For Zr2SiC (Pmmn) I look for the pressure that brings the lattice parameter c to 7.5720 Å within 0.0030 Å. The runs are r2SCAN calculations done in VASP. I can only run calculations at the following settings: 0, 1.5, 3 and 4.5 GPa.

The run at 4.5 GPa comes first and gives 7.5033 Å. Because pressure usually shortens the lattice parameters, a value that is too low tells me which side to search. I choose 3 GPa and obtain 7.5245 Å. A straight line through the last two runs reaches the target at about −0.4 GPa. The nearest setting available is 0 GPa, which gives 7.5705 Å. This is within the tolerance, so I stop here.